The question here is which biaxial strain in the (0001) plane brings the Drude plasma energy of Ba2N (R-3m) to 2.213 eV, within 0.009 eV. I ran PBEsol in the unnamed plane-wave code to find it. The available runs cover 0, +1, +2 and +3 % and nothing in between.

My first calculation is at +2 %. It gives 2.137 eV. That is too low, and one run does not tell me which way to go, so I try +1 % next. It gives 2.186 eV. From a straight line through the last two runs I expect the target near +0.4 %, so I go to 0 %, the closest available. The result is 2.232 eV. No available setting hits the target of 2.213 eV within the tolerance. It lies between the results of 0 % and +1 %, which are next to each other. Of these two, 0 % comes closest, giving 2.232 eV. By a straight line between them, the target would be reached at about +0.4 %.